A crystal with an ionisation energy of 4.77 eV within 0.07 eV is sought among 14 films with (11-20) faces. The calculations, performed one candidate at a time, employ PBEsol in the unnamed plane-wave code.

Earlier calculations provide the band gap for every candidate, as summarised in the following table.

| candidate | crystal structure | film | band gap (eV) |
|---|---|---|---|
| GaAgBrN(11-20) | R3m | 8.3 Å | 0.765 |
| GaIn3AsN3(11-20) | P3m1 | 3.6 Å | 1.385 |
| GaIn3N4(11-20) | R3m | 5.2 Å | 0.525 |
| SiGe2Sn(11-20) | P3m1 | 6.2 Å, H-capped | 1.778 |
| Si2Ge3Sn(11-20) | P3m1 | 8.1 Å, H-capped | 1.102 |
| Al3In2Sb5(11-20) | R3m | 8.9 Å | 0.719 |
| ZnHgTeSe(11-20) | P3m1 | 6.4 Å | 1.518 |
| Ga2In3As5(11-20) | R3m | 4.2 Å | 1.494 |
| HfTiCo2Sb2(11-20) | R3m | 8.4 Å | 0.173 |
| MgZnO2(11-20) | R3m | 6.5 Å | 1.934 |
| NaLiCl2(11-20) | R-3m | 5.6 Å | 4.372 |
| La2MgHfO6(11-20) | R-3 | 11.4 Å | 3.840 |
| GaInSb2(11-20) | R3m | 4.5 Å | 1.004 |
| LiCuBrCl(11-20) | P3m1 | 3.9 Å | 2.523 |

Within films with (11-20) faces, a larger band gap has mostly been found together with a higher ionisation energy in previous results, and this observation informs which candidate is examined next. The first candidate is HfTiCo2Sb2(11-20), with a calculated ionisation energy of 4.25 eV. The result being too low, the search proceeds to GaIn3AsN3(11-20), whose band gap of 1.385 eV is larger. It returns 5.40 eV. From a straight line through the last two results, a band gap of about 0.721 eV is expected to meet the target. The remaining candidate nearest to this is Al3In2Sb5(11-20), at 0.719 eV, giving 4.79 eV. Accordingly, this is the crystal in question, and the search ends here.